Which of 12 crystals that contain potassium has a band gap of 3.50 eV, within 0.10 eV? The band gap is calculated with r2SCAN+rVV10 in VASP 6.6.1, one candidate at a time. All structures had been relaxed with PBE before these calculations. The mean atomic mass of each candidate is already known and is listed below.

```
candidate          mean atomic mass (u)
K2TiAgF6 (Fm-3m)                  34.79
K2InAuI6 (P4/mmm)                115.14
K3Bi (P6_3/mmc)                   81.57
KSn2BiO6 (Amm2)                   58.15
KSbP2O8 (R-3)                     29.23
KLiPbN2 (P-4m2)                   56.25
KLaTi2O6 (Amm2)                   36.97
KLaTi2O6 (P4/mmm)                 36.97
K4P3Br3 (Cm)                      48.90
KMgSb (P4/nmm)                    61.72
KNi2Hg9 (P6/mmm)                 163.48
K3Sb (P6_3/mmc)                   59.76
```

The choice is guided by earlier results for crystals that contain potassium. In these, a higher mean atomic mass mostly accompanies a smaller band gap. The first candidate is K2TiAgF6. Its band gap comes out as 0.00 eV. This is too low, so a crystal with a lower mean atomic mass is next: KSbP2O8, with 29.23 u. It gives 3.46 eV. The target was 3.50 eV. This crystal meets it within the tolerance, so the search stops here.